We need the biaxial strain in the (0001) plane that brings the phonon-limited electron mobility at 300 K in the strained plane of BaAlGeH (P3m1) to 169.6 cm²/(V s), within 3.0 cm²/(V s). Runs are made with PBEsol in Quantum ESPRESSO. Mobilities combine HSE06 bands (VASP) with GGA electron–phonon couplings (Quantum ESPRESSO). Runs are possible at -2, -1, 0, +1 and +2 % only.

Run 1 at 0 % gives 175.4 cm²/(V s). That is too high. One run does not show which way to go, so a second run is made at +2 %. It gives 187.4 cm²/(V s).

By a straight line through the last two results, the target lies at about -1.0 %. Closest setting: -1 %. It gives 160.5 cm²/(V s). The search ends without a match. -1 % and 0 % are neighbours, and their results bracket 169.6 cm²/(V s). Both miss the tolerance. The closest is 0 % at 175.4 cm²/(V s). Linear interpolation puts the target near -0.4 %.